At what strain along [11-20] under uniaxial stress does the uniaxial stress of LaAl2B (P6_222) reach -1.14 GPa, within 0.20 GPa? Calculations with PET-OMAD-S in UPET 0.3.1 answer this question. Calculations can be run only at the settings -2, -1, +1 and +2 %.

Starting at +1 %, we obtain 1.30 GPa. The current value is too high. Since more stretching needs more tensile stress, the setting should move accordingly. The next run uses -2 %. Its value is -2.49 GPa. A linear estimate from the last two runs puts the target near -0.9 %. We run at -1 %, the closest available setting, and obtain -1.25 GPa. This value is close enough to the target of -1.14 GPa. No further run is needed.